Here I look among 12 crystals that contain zirconium for one with an effective electron mass of 0.483 mₑ within 0.050 mₑ, calculating each candidate in turn with r2SCAN in VASP 6.6.1.

Earlier calculations give the minimum direct gap of each candidate, as listed below.

```
candidate           minimum direct gap (eV)
Zr3Sn3N8 (R3)                         1.589
ZrHf2GeO8 (P-42m)                     4.504
Zr2SN2 (P-3m1)                        1.961
ZrSiO4 (P-6m2)                        5.402
ZrTiGe2O6 (I4mm)                      2.977
ZrSi3C4 (Amm2)                        1.970
Zr3Hf3N4O6 (Cm)                       3.455
ZrSi2GeO8 (P-1)                       3.232
Mg2ZrHfO6 (P4/mmm)                    1.760
BaSrZrHfO6 (F-43m)                    3.991
Zr2HfTiO8 (I-4)                       3.966
CaZrHfPbO6 (F-43m)                    3.708
```

Earlier results for crystals that contain zirconium show that those with a larger minimum direct gap mostly have a larger effective electron mass. I use this to choose the next candidate. My first choice is CaZrHfPbO6, which gives 0.390 mₑ. Too low. I move to a larger minimum direct gap and choose BaSrZrHfO6 (3.991 eV), which gives 0.506 mₑ. This crystal is the answer, and I need no further candidates.